FePdAs2Se2 (P2_1): pressure required for a specified volume per atom

The task is to find the pressure at which the volume per atom of FePdAs2Se2 (P2_1) reaches 16.493 Å³, within 0.060 Å³. Each run is a PET-OMAD-S calculation in UPET 0.3.1. Runs are available only at the following settings: 0, 2.5, 5, 7.5 and 10 GPa.

Starting at 0 GPa, the run returns 16.691 Å³. The result is too high, and because pressure lowers the volume per atom, the search moves to 5 GPa. This run gives 16.082 Å³. A straight line through the last two runs reaches the target at about 1.6 GPa. The nearest available setting is 2.5 GPa, which gives 16.370 Å³. Between 0 GPa and 2.5 GPa the result passes the target of 16.493 Å³, but both values stay outside the tolerance and no further setting is available. The best result is 16.370 Å³, at 2.5 GPa. A straight line through the two results reaches the target at about 1.5 GPa.